Which strain along [100] under uniaxial stress gives HfSnTe2Se2 (C2) a density of 5.35 g/cm³, within 0.01 g/cm³? This is determined with r2SCAN in VASP 6.6.1. The available settings are limited to -1.5, -0.75, 0, +0.75 and +1.5 %.

The search starts at +0.75 %, with a result of 5.32 g/cm³. The value so far is too low. Since stretching a crystal usually lowers its density, the next run uses 0 %, which gives 5.35 g/cm³. This meets the target within the tolerance. The search ends after two runs.